# A search of crystals that contain platinum for a specified longitudinal speed of sound

We screen 10 crystals that contain platinum for a longitudinal speed of sound of 4.63 km/s, allowing 0.06 km/s, with sequential PET-OMat-S calculations in UPET 0.3.1. The table below lists the mean atomic mass, which we know in advance for all candidates.

```
candidate,structure,mean atomic mass (u)
Al8Ag3Au4Pt,P1,95.2
CoNi5CuPt,I2_12_12_1,76.4
Pt2NCl,P-4m2,109.9
Co7Pt,Fmm2,76.0
Pt2Sn3,P6_3/mmc,149.3
Mn4Fe3CoPt4,Pmm2,102.2
MnNi4PdPt2,Pmm2,98.3
Fe3PdPt3,R3,122.7
HfPtRuSi2,I-4m2,106.2
Fe6CoPt,P4/mmm,73.6
```

The choice of candidates follows a trend seen in earlier results for crystals that contain platinum. In these, a higher mean atomic mass usually comes with a lower longitudinal speed of sound.

1. Our first calculation, for CoNi5CuPt, gives 5.27 km/s.
2. A higher mean atomic mass should lower the result, so we calculate MnNi4PdPt2, with 98.3 u, and find 4.62 km/s.

This crystal is therefore the one we look for, and the search ends.